To identify which of 9 crystals that contain nitrogen has an effective electron mass of 0.39 mₑ within 0.01 mₑ, we calculate the candidates one at a time with LDA in CP2K 2026.2. The structures come from a prior relaxation with r2SCAN. Earlier calculations report the band gap of all candidates, and the table below summarises these values.

| candidate | structure | band gap (eV) |
|---|---|---|
| ScAl5N6 | P3m1 | 2.918 |
| ScGa5N6 | P3m1 | 2.011 |
| ScIn5N6 | P3m1 | 0.298 |
| AlIn2BN4 | Pm | 0.740 |
| ZrZn4SiGeSnN8 | P1 | 1.919 |
| Sc2AlIn3N6 | C2/m | 1.911 |
| YScInN3 | I4mm | 0.537 |
| Sc5BN6 | P3m1 | 1.593 |
| AlIn3N4 | Pm | 0.393 |

Among crystals that contain nitrogen, a larger band gap mostly goes with a larger effective electron mass in earlier results. We use this trend to choose the next candidate. For YScInN3, the first candidate, we obtain an effective electron mass of 0.27 mₑ. This is too low, so we turn to a crystal with a larger band gap: Sc5BN6, with 1.593 eV, gives 0.39 mₑ. This crystal is the one sought, and the search ends.